We want to know the biaxial strain in the (0001) plane at which Cs2LiInCl6 (R-3m) has a mean nearest-neighbour distance of 2.7522 Å, to within 0.0020 Å. The runs below were done with PBEsol in VASP 6.6.1. Keep in mind that runs exist for -1.6, -0.8, 0, +0.8 and +1.6 % only.

A first calculation at 0 % yields 2.7438 Å. At this point the result is too low. It is known that stretching a crystal usually moves its atoms apart. The search therefore continues with +1.6 %, and the value becomes 2.7600 Å. The last two runs, joined by a straight line, point to about +0.83 %. The nearest available setting is +0.8 %. It gives 2.7522 Å. With this result the target of 2.7522 Å is met, and the search ends.